Finding the biaxial strain in its plane that gives TiSe2 (single layer) a desired mean nearest-neighbour distance

The question addressed here is at which biaxial strain in its plane the mean nearest-neighbour distance of TiSe2 (single layer) reaches 2.5469 Å, within 0.0020 Å, and it is answered by vdW-DF-cx calculations in SIESTA. Calculations are available only at -3, -1.5, 0, +1.5 and +3 %, so the answer can be given only in terms of these settings.

The search begins at 0 %, where the calculation yields 2.5672 Å. The present value is too high. Given that stretching a crystal usually moves its atoms apart, the appropriate step is towards -3 %, and the run at that setting returned 2.5482 Å. With this value inside the tolerance, the search is complete, having taken two runs in total.